This section looks for the pressure that gives Sb (R-3m) a density of 7.2 g/cm³, within 0.1 g/cm³. All runs use PBEsol in VASP. Calculations are available only at 0, 1.5, 3 and 4.5 GPa.

The starting point is 1.5 GPa. There the value is 7.0 g/cm³. A result that is too low calls for a change of setting. The change is chosen because pressure raises the density. 3 GPa is taken next. It yields 7.2 g/cm³. The target of 7.2 g/cm³ is reached within the tolerance. The search ends after two runs.